# Cd2SeS (P3m1): determination of the biaxial strain in the (0001) plane required for a specified minimum direct gap

This memo sets out a search for the biaxial strain in the (0001) plane giving Cd2SeS (P3m1) a minimum direct gap of 1.51 eV within 0.01 eV, using HSE06@PBE calculations in GPAW. All structures were first relaxed at the PBEsol level. For this study, calculations are possible at -4.5, -3, -1.5 and 0 % and at no other setting.

The first run, at -1.5 %, gives 1.59 eV. That is too high. To establish the direction, a second run at -4.5 % was made, giving 1.41 eV. On a linear estimate the target lies at roughly -2.8 %, so the next run was at -3 %. It gives 1.51 eV. The value falls within tolerance, which concludes the search after three runs.